Screening crystals that contain germanium by minimum direct gap

This search looks for a crystal among 13 crystals that contain germanium whose minimum direct gap comes to 0.444 eV, to within 0.100 eV. Each is calculated in turn with LAK in VASP. Structures were relaxed beforehand with PBE.

Available beforehand: mean atomic mass for every candidate.

```
candidate          mean atomic mass (u)
Si4Ge5Sn (R3m)                       59
Mg4GeSnO8 (P3m1)                     30
ZrTi2GeO8 (Imm2)                     32
GeSe2 (I-42d)                        77
Ge2SiN4 (P2_1/m)                     33
ZrGeO4 (P-4m2)                       38
SiGe (Imm2)                          50
ZrGeO4 (P2_12_12)                    38
Si2GeN4 (I-42d)                      26
MgGeO3 (I4/mcm)                      29
Cs2GeSnI6 (P4/m)                    122
HfSi2GeO8 (I-4m2)                    36
SiGeSn (Pm)                          73
```

Among crystals that contain germanium, earlier results link a higher mean atomic mass to a smaller minimum direct gap in most cases. The search uses this to pick the next candidate. The first crystal calculated is HfSi2GeO8, with a minimum direct gap of 2.118 eV. The result is above target, so SiGeSn, with a higher mean atomic mass of 73 u, is next. It gives 0.439 eV. That matches the target of 0.444 eV, so this crystal is the answer. Search closed after two runs.